At which biaxial strain in the (0001) plane does GeSnTe2 (R3m) reach a density of 6.479 g/cm³, within 0.010 g/cm³? This is answered with PBEsol calculations in VASP 6.6.1. Only the settings -2, -1, 0, +1 and +2 % are available for calculation.

At +1 %, the first run yields 6.412 g/cm³. The last result was too low. The relevant physical fact is that stretching a crystal usually lowers its density. Accordingly, -1 % was chosen next. This run gave 6.537 g/cm³. A linear estimate gives about -0.1 %. The nearest setting that can be used is 0 %. It gives 6.474 g/cm³. The target is met within the tolerance. The search ends with this run.